**Identifying a crystal with the required Young's modulus from among crystals that contain scandium**

Which of 13 crystals that contain scandium has a Young's modulus of 353 GPa, within 10 GPa? Candidates are calculated one by one, using PET-OMat-S in UPET.

Earlier calculations give the following values of formation energy for the candidates.

| candidate | formation energy (eV/atom) |
|---|---|
| Sc6SiSnB (P-6) | −0.461 |
| Sc4AsP3 (Pm-3m) | −1.460 |
| Sc4AlN5 (C2/m) | −1.767 |
| Sc2AlN3 (P2_1/m) | −1.658 |
| ScGa5N6 (Cm) | −0.680 |
| Y2Sc3N5 (R-3m) | −1.848 |
| ScRu (CsCl type) | −0.498 |
| Sc2GaIn3N6 (Cm) | −0.479 |
| ScH2 (fluorite) | −0.686 |
| YScAlN3 (Pmmm) | −1.459 |
| Sc2HfNbAg4 (Pmm2) | 0.011 |
| ScNbC2 (R-3m) | −0.624 |
| Li4ScNbN4 (P2/m) | −1.032 |

Past results for crystals that contain scandium suggest that a higher formation energy mostly means a lower Young's modulus, and this is used to guide the search.

Li4ScNbN4 was calculated first and gives 252 GPa. This is below the target, so a crystal with a lower formation energy was chosen next: Sc2AlN3, whose formation energy is −1.658 eV/atom. It gives 341 GPa. The straight line through the two latest results meets the target at a formation energy of about −1.742 eV/atom. Among the remaining crystals Sc4AlN5, with −1.767 eV/atom, is closest, and its result is 348 GPa. This crystal fits the target, and the search stops here.